We looked for the strain along [010] under uniaxial stress that brings the uniaxial stress of TiSi2 (Fddd) to −5.0 GPa (tolerance 0.5 GPa), calculating with PBEsol in VASP 6.6.1. Calculations can only be run at the following settings: -1.5, -0.75, +0.75 and +1.5 %.

We started at −0.75 %, which gives −2.6 GPa. So far the result is too high, and more stretching needs more tensile stress. That points to −1.5 %, which gives −5.3 GPa. This is close enough to −5.0 GPa, and the search ends after two runs.